## Screening crystals of space group P31m for a chosen band gap

Target: a band gap of 2.1 eV (tolerance 0.1 eV) among 10 crystals of space group P31m. I run r2SCAN in VASP 6.6.1 on one candidate after another. I did not relax the structures with the method used for these numbers. They were relaxed with PBEsol first.

The mean atomic mass of each candidate, known before the search:

| candidate | mean atomic mass (u) |
|---|---|
| Al5GaP6 | 32.5 |
| Pb3SeS2 | 127.4 |
| Al5GaAs6 | 54.5 |
| Y5AlN6 | 46.3 |
| AlGa2In3Sb3As3 | 91.7 |
| Ga2InCu3Se3S3 | 64.8 |
| Zn6Te3SeS2 | 76.5 |
| TaVCN | 64.5 |
| Al5GaSb6 | 77.9 |
| Al5GaN6 | 24.1 |

Among crystals of space group P31m, a higher mean atomic mass has mostly gone with a smaller band gap in earlier results, so I let the mean atomic mass guide my choice.

I start with Al5GaSb6: 1.0 eV. The result is too low. Next is Y5AlN6, with a mean atomic mass of 46.3 u, which is lower. It gives 2.0 eV. That is the one. I stop here.